**Target effective electron mass within crystals with the rock-salt structure**

Using GLLB-SC in GPAW 26.7.0, candidates from 15 crystals with the rock-salt structure are calculated in turn to find an effective electron mass of 0.92 mₑ, within 0.02 mₑ. These calculations use structures previously relaxed with r2SCAN. Known minimum direct gap of the candidates, taken from earlier calculations:

| candidate | minimum direct gap (eV) |
|---|---|
| NaCl | 9.5 |
| PbSe | 1.0 |
| MgS | 6.3 |
| NaF | 12.5 |
| SrS | 5.4 |
| CaSe | 5.0 |
| PbS | 1.2 |
| NaBr | 7.9 |
| SrO | 7.0 |
| LiF | 15.2 |
| RbI | 7.3 |
| RbBr | 8.4 |
| MgO | 8.4 |
| LiBr | 8.4 |
| LiCl | 10.5 |

The choice follows earlier results for crystals with the rock-salt structure: those with a larger minimum direct gap mostly have a larger effective electron mass as well.

1. The search begins with RbI, whose effective electron mass is 0.38 mₑ.
2. To raise the result, the next crystal has a larger minimum direct gap: LiF, at 15.2 eV. Its calculation gives 0.91 mₑ.

That matches the target of 0.92 mₑ within the tolerance. Search done after two runs.